# Screening crystals of space group P-43m that contain phosphorus by volume per atom

Using PBE in VASP, I calculate the volume per atom of 14 crystals of space group P-43m that contain phosphorus one at a time until one gives 22.58 Å³ within 0.70 Å³.

I already have the mean atomic mass for every candidate, as listed here.

```
candidate   mean atomic mass (u)
Al4P3N                     26.86
Ga3InP4                    55.99
Al4AsP3                    34.47
Mg3Cu3P4                   38.74
B4P3N                      18.77
Y4P2Te3                    88.93
In4AsP3                    78.39
Zr4Co4Sb3P                 83.07
Li4ZnCd3P4                 46.19
Al4Sb3P                    63.02
NaCaIn3P4                  59.05
B4PN3                      14.53
Y3BePS4                    48.33
Al3BP4                     26.96
```

In earlier results for crystals of space group P-43m that contain phosphorus, the volume per atom mostly rises with the mean atomic mass, so a higher mean atomic mass points to a larger volume per atom. I picked candidates on that basis.

1. My first calculation is for Al4P3N and gives 17.71 Å³.
2. The last result falls short, so I turn to Mg3Cu3P4, whose mean atomic mass of 38.74 u is higher. This gives 18.14 Å³.
3. The result is too low. I move to a higher mean atomic mass and try Ga3InP4 (55.99 u), which gives 22.17 Å³.

It matches the target of 22.58 Å³, so the search ends with this crystal.